The elastic constant C11 of crystals of space group R3c: a search for a given value

Among 9 crystals of space group R3c, a crystal with an elastic constant C11 of 80.8 GPa within 10.0 GPa is sought. The candidates are calculated one after another with PBE in the unnamed code.

The formation energy of each candidate, known from earlier calculations, is listed in the following table.

| candidate | formation energy (eV/atom) |
|---|---|
| LuGaO3 | -2.604 |
| ScInO3 | -2.496 |
| AlInO3 | -2.201 |
| LiNbO3 | -2.575 |
| TaAgS3 | -0.553 |
| LiSbS3 | -0.356 |
| ScAlO3 | -3.208 |
| NaNbO3 | -2.507 |
| LiTaO3 | -2.708 |

Among crystals of space group R3c, a higher formation energy has been found in earlier results to go mostly with a lower elastic constant C11, and the selection was guided accordingly.

The first crystal examined is LiNbO3, and its elastic constant C11 is 182.7 GPa. The result lies above the target. Accordingly, AlInO3, whose formation energy of -2.201 eV/atom is higher, is calculated next and gives 350.9 GPa. The value for AlInO3 does not follow the rule of thumb and lies further from the target. Other factors besides the formation energy must therefore play a role, and the search goes on. To lower the result, a crystal with a higher formation energy is selected: LiSbS3 (-0.356 eV/atom). Its calculation yields 75.4 GPa. This crystal is therefore the one that was sought, and the search was concluded after three runs.